## Finding the strain along [001] under uniaxial stress that gives YSc2Ga2N5 (Imm2) a desired minimum direct gap

This section seeks the strain along [001] under uniaxial stress at which YSc2Ga2N5 (Imm2) attains a minimum direct gap of 1.51 eV, to within 0.01 eV, using r2SCAN as implemented in the unnamed code. Calculations are available only at -1.6, -0.8, 0, +0.8 and +1.6 %, so the answer can be given only in terms of these settings.

At 0 %, the initial run produces 1.44 eV. The value lies below the target, but one run alone cannot show which way to go, and a second run at +1.6 % therefore follows. It gives 1.40 eV. Since the step went in the wrong direction, a run on the opposite side, at -0.8 %, follows. It gives 1.48 eV. A linear estimate from the two latest runs gives about -1.70 % for the target, and the nearest available setting, -1.6 %, produces 1.51 eV. The result is thus within the tolerance, which concludes the search after four runs.

For reference, the table that follows lists every run discussed so far, arranged in the sequence in which it was performed.

```
strain (%)  minimum direct gap (eV)
0                              1.44
1.6                            1.40
-0.8                           1.48
-1.6                           1.51
```